**Finding the biaxial strain in the (001) plane that gives MgO (Pm-3n) the minimum optical phonon frequency we want**

For MgO (Pm-3n), we look for the biaxial strain in the (001) plane that brings the minimum optical phonon frequency to 170.61 cm⁻¹, within 1.00 cm⁻¹. Each run uses PBE in VASP. The settings we can actually compute are -3, -2, -1 and 0 %, and that is the full list.

Running first at 0 %, we get 191.93 cm⁻¹.

Starting at an end of the range, we get a value that is too high. That leaves one direction to search in. -2 % comes next and gives 178.93 cm⁻¹.

If we draw a straight line through the last two points, it reaches the target near -3.3 %. We run the closest available setting, -3 %, and get 169.99 cm⁻¹.

This one lands close enough to 170.61 cm⁻¹, inside the tolerance, and the search ends.